The target here is a mean nearest-neighbour distance of 2.243 Å for BaSrZr2O6 (P4/mmm), accepted within 0.001 Å. Runs at different values of the pressure are calculated with PBEsol in Quantum ESPRESSO until one meets it. No run can be made at settings other than 0, 1.5, 3, 4.5 and 6 GPa.

At 0 GPa, the first calculation gives 2.249 Å. A result that is too high can be corrected with a known relation, namely that pressure usually brings the atoms closer together. Following it, the search continues at 3 GPa, which gives 2.236 Å.

From the last two runs, a linear estimate puts the target at about 1.4 GPa. The run is made at 1.5 GPa, the nearest available setting, and gives 2.243 Å. That is close enough to the target of 2.243 Å, and the search stops after three runs.

Here is the complete set of runs from this workflow, arranged by the order of execution.

| pressure (GPa) | mean nearest-neighbour distance (Å) |
|---|---|
| 0 | 2.249 |
| 3 | 2.236 |
| 1.5 | 2.243 |